### Finding the pressure that gives ZnS (wurtzite) a target Poisson's ratio

Problem: find the pressure for which the Poisson's ratio of ZnS (wurtzite) is 0.30, within 0.01. Method: calculations with PET-OMAD-S, carried out in UPET 0.3.1. Calculations can only be carried out at the following settings: 0, 2.5, 5 and 10 GPa.

Starting at 10 GPa, we obtain 0.38. Next comes 2.5 GPa, which gives 0.33. It is chosen because the first run, made at the extreme setting, gave a value that was too high, so only settings on the opposite side are left to try. The linear estimate from the last two runs is about -2.0 GPa. The closest setting we can use is 0 GPa, and there the result is 0.30. That result is close enough to 0.30, and the search stops after three runs.

Here are all the runs in the sequence in which they were done.

```
pressure (GPa)  Poisson's ratio
10                         0.38
2.5                        0.33
0                          0.30
```